At which biaxial strain in the (001) plane does BaZr2PbO6 (Pmm2) have a mean nearest-neighbour distance of 2.210 Å, to within 0.002 Å? We address this with PBE calculations in VASP. Only the settings 0, +1, +2 and +3 % were available for the runs.

A first calculation at 0 % returns 2.198 Å. The result so far is too low. It is known that stretching a crystal usually moves its atoms apart. The next run therefore uses +1 %. It gives 2.210 Å. The tolerance is met, and the search stops after two runs.